Matching the effective hole mass of SrSe (rock salt) to a goal through the share of Se replaced by S

The question here is at which share of Se replaced by S the effective hole mass of SrSe (rock salt) reaches 0.554 mₑ, within 0.005 mₑ. We answer it with r2SCAN+D3(BJ) calculations in VASP 6.6.1. The available settings are limited to 0, 25, 50, 75 and 100 %.

The first calculation is done at 0 %. It comes out at 0.457 mₑ. The value from the first run, made at one end of the range of settings, is too low. The remaining candidates all lie on one side of it. Taking 25 % next, we get 0.474 mₑ. That moved toward the target without reaching it. The next run is further on, at 50 %, and gives 0.495 mₑ.

The last step went the right way but not far enough, so we go on to 75 %. It gives 0.519 mₑ. The change helped but fell short, so we continue in the same direction to 100 %, which yields 0.552 mₑ. This is close enough to the target, and no further runs are needed.